My question here is which of 13 films that contain bismuth reaches a band gap of 1.469 eV, with a tolerance of 0.060 eV. I answered it by calculating candidates one after another with PBEsol in VASP.

Earlier calculations provide the mean nearest-neighbour distance of every candidate, and I collect them here.

| candidate | crystal structure | film | mean nearest-neighbour distance (Å) |
|---|---|---|---|
| Y2Ni2BiSb(11-20) | R3m | 6.7 Å | 2.6421 |
| SnBi(100) | I-4m2 | 12.4 Å | 3.1035 |
| In5Bi2Sb3(110) | – | 12 Å, Bi at the surface | 2.8230 |
| Al3InBi3As(010) | Cm | 8.9 Å | 2.6299 |
| Bi2Se3(100) | Pnma | 11.7 Å | 2.7687 |
| BiPO4(001) | Cmcm | 14.4 Å | 1.6783 |
| Ca4Bi2O(100) | I4/mmm | 11.8 Å | 2.6716 |
| BaSrBi(010) | Imm2 | 10.4 Å | 3.4295 |
| Bi2Se2O(100) | P4/nmm | 8.1 Å | 2.4693 |
| BiSbSe3(010) | Cc | 7.5 Å | 2.6496 |
| In3Bi2Sb(100) | – | 8 Å, Bi at the surface | 3.0670 |
| La2BiSb(11-20) | R-3m | 9.2 Å | 3.1505 |
| AlGaInBiSb4(100) | I-4 | 6.4 Å | 2.7034 |

Earlier results for films that contain bismuth show that those with a larger mean nearest-neighbour distance mostly have a smaller band gap. I use this to guide the choice of the next candidate.

1. I began with In5Bi2Sb3(110), for which the band gap comes out as 0.457 eV.
2. Since the value falls short of the target, the next candidate should have a smaller mean nearest-neighbour distance. I chose Bi2Se2O(100) (2.4693 Å) and obtained 0.771 eV.
3. A straight line through the last two results puts the target at a mean nearest-neighbour distance of about 1.6830 Å. Of the remaining candidates, BiPO4(001) comes nearest, at 1.6783 Å, and it gives 3.762 eV.

The search therefore ends without a match. Taken together with the rule I followed in choosing candidates, the results so far place the wanted crystal at a mean nearest-neighbour distance between 1.6783 Å and 2.4693 Å, yet none of the candidates I have not tried falls in that interval. The nearest result came from Bi2Se2O(100), at 0.771 eV.